Determination of the strain along the line at right angles to a shortest lattice vector under uniaxial stress that gave ReWS4 (single layer) the wanted work function

Calculations with r2SCAN in GPAW were run to find the strain along the line at right angles to a shortest lattice vector under uniaxial stress that brought the work function of ReWS4 (single layer) to 4.443 eV within 0.010 eV. Before these calculations, all structures were relaxed with LDA. No runs could be made outside the settings -2, -1, 0, +1 and +2 %.

The search started at +2 %, which gave 4.548 eV. The search started from an end setting, where the value was found to be too high. This left settings on one side only. +1 % followed and yielded 4.494 eV.

By linear estimate from the two latest runs, the target lay near +0.1 %. The next run used 0 % and gave 4.438 eV. This was within the tolerance, and the search ended after three runs.

The runs described above are listed below in the order in which they were carried out.

```
strain (%),work function (eV)
2,4.548
1,4.494
0,4.438
```